Determination of the biaxial strain in the (0001) plane at which Ta2NbCo8Mo (P3m1) attains a prescribed density

At which biaxial strain in the (0001) plane does the density of Ta2NbCo8Mo (P3m1) come to 10.954 g/cm³, within 0.020 g/cm³? Calculations with PBE, carried out in VASP, are used to answer this. Only the settings 0, +0.8, +1.6 and +2.4 % are available for the runs.

Starting at +1.6 %, the calculation gives 11.067 g/cm³.

With the value too high, the choice of the next setting follows from physics: stretching a crystal usually lowers its density. The run at +2.4 % gives 10.958 g/cm³. The result agrees with the target of 10.954 g/cm³ within the tolerance, so the search is complete after two runs.